# Finding a match for a specified effective hole mass among crystals of space group C2

We searched among 15 crystals of space group C2 for one with an effective hole mass of 1.695 mₑ, within 0.090 mₑ, calculating the effective hole mass with PBEsol in SIESTA for one candidate at a time.

The candidates and their minimum direct gap, taken from earlier calculations, are summarised in the following table.

```
candidate,minimum direct gap (eV)
Si2Ge3PbN8,1.5
B5Sb2AsN2,0.9
Si3GeO8,4.7
SnC2O6,3.2
ZnGa4CdSe8,1.4
Ge3Pb2C5,1.3
SiGe3O8,3.8
LuInSi2O7,3.4
BaTi2O5,2.6
PtSn3Se2S6,0.8
Mg4Hg2Te4SeS,1.1
Si3Pb2C5,1.9
Zn4Hg2Te4SeS,0.3
MgHfSi2O7,4.8
V2CdHgO7,2.3
```

Since earlier results for crystals of space group C2 show that a larger effective hole mass is mostly found where the minimum direct gap is larger, the search was directed accordingly.

The first candidate, Mg4Hg2Te4SeS, gives an effective hole mass of 0.306 mₑ. The value falls short of the target, and we therefore selected SnC2O6, whose minimum direct gap of 3.2 eV is larger. Its calculation gives 2.019 mₑ. A straight line through the last two results puts the target at a minimum direct gap of about 2.8 eV. Of those left, BaTi2O5 comes nearest (2.6 eV), and it gives 2.593 mₑ. Unexpectedly in light of the rule of thumb, BaTi2O5 brings the value further from the target, implying that more than the minimum direct gap is involved. We then continued the search. As the value lies above the target, the search continued with Ge3Pb2C5, which has a smaller minimum direct gap of 1.3 eV and gives 0.275 mₑ. A straight line through the last two results puts the target at a minimum direct gap of about 2.1 eV. Of the candidates left, V2CdHgO7 comes nearest, with 2.3 eV. It gives 1.692 mₑ. The crystal thus meets the target of 1.695 mₑ within the tolerance and is the one the search was aimed at.